We sought the crystal among 8 crystals of space group P-62m whose formation energy is -0.43 eV/atom, within 0.04 eV/atom. The formation energy was calculated for one candidate at a time with PBE+D3(BJ) in Quantum ESPRESSO 7.5.

Previous calculations give the volume per atom of all candidates. They are summarised in the table that follows.

```
candidate,volume per atom (Å³)
AlB5N6,9.53
Li4C2N3F3,10.00
AlB5P6,16.37
AlB5As6,18.65
AlGa2B3P3N3,14.57
Al2GaB3P3N3,14.33
AlB5Sb6,22.87
Cu4C2N3F3,13.01
```

Earlier results for crystals of space group P-62m show that those with a larger volume per atom mostly have a higher formation energy. This trend guides the choice of candidates.

AlB5N6 was calculated first and gave a formation energy of -1.09 eV/atom. The last result fell short of the target. We therefore moved to a larger volume per atom and calculated Al2GaB3P3N3 (14.33 Å³), obtaining -0.32 eV/atom. From the last two results, a linear estimate puts the target at a volume per atom of roughly 13.64 Å³. Among those left, Cu4C2N3F3 is nearest with 13.01 Å³. It yielded 0.36 eV/atom. The result for Cu4C2N3F3 moved away from the target, against the rule of thumb. So the volume per atom is not all that counts. To lower the result, the next candidate needed a smaller volume per atom. Li4C2N3F3, with 10.00 Å³, gave -0.44 eV/atom. It is therefore the crystal that was looked for. The search required four runs.